BiSb3Te6 (R3m): adjusting biaxial strain in the (0001) plane to reach a given strain normal to the plane

At what biaxial strain in the (0001) plane does the strain normal to the plane of BiSb3Te6 (R3m) reach -1.02 %, within 0.10 %? We answer this with LDA calculations in SIESTA 5.4.2. Only -1, -0.5, +0.5 and +1 % can be used as settings for the runs.

The first run, at -0.5 %, gives 0.55 %. The current value is too high. As a crystal that is stretched in a plane usually gets thinner across it, +1 % is the sensible next step, and it gives -1.07 %. At +1 % the result, -1.07 %, meets the target. The search needed two runs. Between the runs, an exact -1.02 % corresponds to roughly +0.954 %.